The task is to find the pressure at which Fe (I4/mmm) has a maximum atomic spin moment of 2.475 μB, within 0.005 μB. The runs use r2SCAN in Quantum ESPRESSO 7.5. Before these calculations, the structures were relaxed with PBE. The set of possible settings is fixed. It consists of 0, 1.5, 3 and 6 GPa.

First run: 0 GPa, giving 2.527 μB. The first run used a setting at one end of the range. Its result was too high. Only settings on one side remain. The next run uses 3 GPa and gives 2.472 μB. That meets the tolerance, and the search stops after two runs. Exactly 2.475 μB lies at roughly 2.84 GPa, by interpolation between the runs.